ZrTi3N4 (Cmmm): determination of the biaxial strain in the (001) plane that yields a specified volume per atom

For ZrTi3N4 (Cmmm), the biaxial strain in the (001) plane was sought at which the volume per atom equals 10.437 Å³ to within 0.020 Å³, using VASP with PBE. Of all conceivable settings, runs are possible only at -1.6, -0.8, 0, +0.8 and +1.6 %.

Starting at 0 % gave 10.274 Å³. As the result is too low and stretching a crystal usually gives it more volume, the search was moved accordingly. With +1.6 %, 10.501 Å³ was obtained. Joining the last two results by a straight line puts the target at roughly +1.15 %. At +0.8 %, the nearest available setting, the result was 10.387 Å³. It was found that 10.437 Å³ falls between the results for +0.8 % and +1.6 %, which are neighbouring settings, while neither result is within the tolerance. The search was therefore ended without a match. +0.8 % is the closest, at 10.387 Å³. A linear estimate places the target at about +1.15 %.